## A worked search: formation energy across crystals of space group Cm

Here we search among crystals. There are 13 crystals of space group Cm to choose from. We want a formation energy of -1.57 eV/atom (within 0.05 eV/atom). Each calculation uses VASP 6.6.1 with PBEsol and covers one candidate. Before we start, here is the volume per atom of each candidate, taken from earlier calculations.

| candidate | volume per atom (Å³) |
|---|---|
| HfTaSi3Ge | 15.65 |
| Cd3Hg3Te3Se2S | 30.88 |
| YSc3B2N6 | 14.45 |
| Mg4ZnCdTe6 | 32.61 |
| WSiGe | 14.15 |
| Si2Ge7Sn3 | 24.92 |
| YSc3InN5 | 12.11 |
| Li3V3SeS5 | 14.63 |
| Bi2Sb2Te3S3 | 28.80 |
| CoNiGeS4 | 16.31 |
| Y3Sc2Ga3N8 | 12.49 |
| GaAlP2 | 20.29 |
| YGaInN3 | 14.64 |

Among crystals of space group Cm, a larger volume per atom mostly goes with a higher formation energy. This guides our choice. Our first calculation is for Li3V3SeS5. It gives -1.14 eV/atom. Since the value exceeds the target, the next candidate should have a smaller volume per atom. This is YSc3InN5, at 12.11 Å³, which yields -1.56 eV/atom. So this is the crystal that matches the target of -1.57 eV/atom. The search ends.